**Selecting among crystals that contain tin by their longitudinal speed of sound**

The aim is to find, among 14 crystals that contain tin, a crystal whose longitudinal speed of sound is 7.624 km/s to within 0.200 km/s. Candidates were calculated one after another using PET-OMat-S in UPET. The mean atomic mass is available for all candidates and is tabulated here.

| candidate | mean atomic mass (u) |
|---|---|
| CuAuSn2 (P-3m1) | 124.5 |
| MgSn3S4 (Pm-3m) | 63.6 |
| NiAg2Sn (Pmn2_1) | 98.3 |
| TaSi5SnC5 (P3) | 41.7 |
| SnC3 (P-4m2) | 38.7 |
| CeSn3 (Cu3Au type) | 124.1 |
| YPtSn (half-Heusler) | 134.2 |
| Si5SnC6 (Cm) | 27.6 |
| Mg2SiSnN4 (Pc) | 31.4 |
| NiCuAg2Sn2 (Immm) | 95.9 |
| Zr4NiPd3Sn4 (P-43m) | 101.5 |
| HfTiSnN3 (I4mm) | 64.5 |
| ZrWSn2Se4S4 (C2/m) | 79.7 |
| BaSn2 (P-3m1) | 124.9 |

Within crystals that contain tin, the mean atomic mass and the longitudinal speed of sound have mostly moved in opposite directions in earlier results, those with a higher mean atomic mass having a lower longitudinal speed of sound. The next candidate is chosen accordingly. For CeSn3, the first candidate, the calculated longitudinal speed of sound is 3.536 km/s. To raise the result, a candidate with a lower mean atomic mass is needed. MgSn3S4, at 63.6 u, gives 4.689 km/s. As the result falls short of the target, the search moves to a lower mean atomic mass. The next candidate, Si5SnC6 (27.6 u), yields 9.900 km/s. Linear estimate from the last two results: a mean atomic mass of about 43.3 u. The closest remaining candidate is TaSi5SnC5, at 41.7 u. It gives 7.273 km/s. The last two results define a straight line. It reaches the target at a mean atomic mass of about 39.8 u. Among those left, SnC3 is closest, at 38.7 u, and gives 7.317 km/s. The value lies below the target. Mg2SiSnN4, whose mean atomic mass is lower at 31.4 u, is therefore calculated next and gives 7.616 km/s. This is the crystal that was looked for, and the search concludes after six runs.